Selecting one of the crystals that contain molybdenum by its longitudinal speed of sound

To find which of 10 crystals that contain molybdenum has a longitudinal speed of sound of 5.336 km/s within 0.090 km/s, I calculated the candidates one by one with PET-OMat-S in UPET. Earlier calculations provide the volume per atom for each candidate, as listed in the following table.

```
candidate          volume per atom (Å³)
W6Mo (Fmmm)                      16.116
W3MoO12 (R-3)                    14.232
K2TiMoO6 (P4/mmm)                12.409
NbW2Mo3 (Cmm2)                   16.291
TaMo3N2 (C2/m)                   12.484
TaWMoP3 (Amm2)                   15.016
VMoSi2Ge2 (Aem2)                 14.168
TaMo2 (CdI2 type)                16.506
WMoO6 (P2_1)                     14.182
NiMoSiGe (Pmm2)                  13.540
```

Among crystals that contain molybdenum, a larger volume per atom has mostly gone with a lower longitudinal speed of sound in earlier results, and I chose candidates accordingly.

The first candidate is TaMo3N2, whose longitudinal speed of sound comes out as 6.137 km/s. The value is above the target. Moving to a larger volume per atom, I calculated VMoSi2Ge2, whose volume per atom is 14.168 Å³, and found 6.948 km/s. This does not follow the rule of thumb: VMoSi2Ge2 lies further from the target. The volume per atom alone therefore does not decide the result, and I continued. To bring the result down, I turned to NbW2Mo3, which has a larger volume per atom of 16.291 Å³. Its result is 5.543 km/s. Since the result exceeds the target, the next candidate has a larger volume per atom. I took TaMo2 (16.506 Å³) and obtained 5.275 km/s. The search therefore ends here, with this crystal as the one sought.